Which biaxial strain in the (111) plane puts the band gap of Li2O (antifluorite) at 6.62 eV, within 0.01 eV? Calculations with HSE06@PBE in GPAW settle it. All structures had been relaxed with PBEsol before these runs. Runs are only available at -1.2, 0, +1.2 and +2.4 %.

Starting at +2.4 %: 6.54 eV. 0 % comes next, because the first run sat at the limit of the settings and fell short, leaving only one side. It gives 6.66 eV. Drawing a straight line through the last two results gives about +0.8 %. At +1.2 %, the closest setting, the result is 6.60 eV. 0 % and +1.2 % sit next to each other and their results straddle 6.62 eV, but both fall outside the tolerance. The nearer one is +1.2 %, at 6.60 eV. A linear estimate between them gives roughly +0.8 %.

Every run above is in the table below, in the order it was made.

```
strain (%)  band gap (eV)
2.4                  6.54
0                    6.66
1.2                  6.60
```